## Candidate search for a given maximum zone-centre phonon frequency without LO shift among crystals of space group R3m

Search among 10 crystals of space group R3m for a maximum zone-centre phonon frequency without LO shift of 696.26 cm⁻¹, within 20.00 cm⁻¹. Method: optB88-vdW in SIESTA 5.4.2, one candidate per run.

Previously calculated bulk moduli of the candidates are as follows.

| candidate | bulk modulus (GPa) |
|---|---|
| Cd2AsI | 28.8 |
| PdPtS2 | 64.8 |
| GaBN2 | 225.0 |
| In2SeS | 29.8 |
| AlBP2 | 100.6 |
| Zn4TeSe3 | 60.5 |
| GaInS2 | 30.4 |
| GaBAsP | 90.2 |
| InBSbP | 67.7 |
| Al2SeS | 30.8 |

Among crystals of space group R3m, a higher bulk modulus mostly goes with a higher maximum zone-centre phonon frequency without LO shift, according to earlier results. The search uses this.

First candidate: GaBN2. Its maximum zone-centre phonon frequency without LO shift is 1058.20 cm⁻¹.

Above target. AlBP2, whose bulk modulus is lower at 100.6 GPa, gives 693.32 cm⁻¹.

With a target of 696.26 cm⁻¹, this crystal meets the criterion, and no further crystals are needed.